### Finding a wanted electron affinity among films that contain sulfur

I used PBE in CP2K to find which of 10 films that contain sulfur reaches an electron affinity of 4.316 eV. The tolerance was 0.100 eV, and each run covered one candidate. The crystal structures had been relaxed beforehand with PBEsol, a different method from the one used here.

Earlier calculations give the band gap of each candidate. Here they are:

```
candidate,crystal structure,film,band gap (eV)
ZnCdHgS3(11-20),P3m1,8.0 Å,1.5
AlInS3(11-20),R3c,12.6 Å,1.0
Ag3PS4(100),Pmn2_1,11.3 Å,1.8
SnSeS(110),–,"8 Å, S at the surface",0.7
LiAlS2(11-20),P3m1,11.3 Å,2.4
CuBS2(110),I-42d,7.0 Å,1.4
Hg5TeSe2S2(100),Imm2,8.7 Å,0.5
KHS(010),P2_1/m,4.9 Å,3.1
Zn2SO(010),Cm,15.6 Å,1.8
BaCSNCl(010),P2_1/m,11.4 Å,3.9
```

The choice was guided by earlier results for films that contain sulfur. In those, a larger band gap mostly came with a smaller electron affinity.

The first candidate is BaCSNCl(010). Its electron affinity comes out as 1.650 eV.

That is too low. So the next candidate has a smaller band gap: ZnCdHgS3(11-20), at 1.5 eV. It gives 4.381 eV.

This is the one. The search among the crystals stops here.